This search looks for the biaxial strain in the (001) plane that brings the density of Ti2O3 (Pnma) to 5.345 g/cm³. A deviation of up to 0.009 g/cm³ is accepted. All runs use GFN1-xTB in tblite. Calculations could be carried out at 0, +1, +2 and +3 % and at no other settings.

A first calculation at 0 % returns 5.408 g/cm³. The value obtained so far is too high. Since stretching a crystal usually lowers its density, the search moves to +1 %. This run gives 5.348 g/cm³. The result is within the tolerance. No further runs are needed.